**Which of the crystals that contain selenium has the maximum zone-centre phonon frequency without LO shift we want**

The question is which of 11 crystals that contain selenium has a maximum zone-centre phonon frequency without LO shift of 1050.49 cm⁻¹, within 10.00 cm⁻¹. I calculated the maximum zone-centre phonon frequency without LO shift for one candidate at a time, with PET-MAD-S 1.6 in UPET. Here is the mean nearest-neighbour distance of each candidate, taken from earlier calculations.

| candidate | structure | mean nearest-neighbour distance (Å) |
|---|---|---|
| LiInSe2 | P3m1 | 2.53 |
| Mg5Cd3Se8 | P222 | 2.59 |
| InBSeF4 | F-43m | 1.86 |
| GeSn5Se6 | C2/m | 2.92 |
| GaAuSe2 | P3m1 | 2.46 |
| TiMoSe4 | Imma | 2.55 |
| SrLi4Se2Cl2 | P4/mmm | 2.59 |
| NaLaTeSe | R3m | 3.10 |
| Cd5Hg3SeS7 | P3m1 | 2.56 |
| Pb3SeS2 | P-3m1 | 3.01 |
| MoTeSe | Pmn2_1 | 2.57 |

Earlier results for crystals that contain selenium show that those with a larger mean nearest-neighbour distance mostly have a lower maximum zone-centre phonon frequency without LO shift. I used that to choose among the candidates. The first candidate is Mg5Cd3Se8. Its maximum zone-centre phonon frequency without LO shift comes out as 318.07 cm⁻¹. Too low, so I picked GaAuSe2, whose mean nearest-neighbour distance is smaller at 2.46 Å. Its result is 240.38 cm⁻¹. The rule of thumb doesn't hold for GaAuSe2. Its result moved away from the target, so mean nearest-neighbour distance is not the whole story. Since the value is too low, we look for a smaller mean nearest-neighbour distance. InBSeF4 has 1.86 Å, and its result is 1045.57 cm⁻¹. This is the one. The search among the crystals stops here.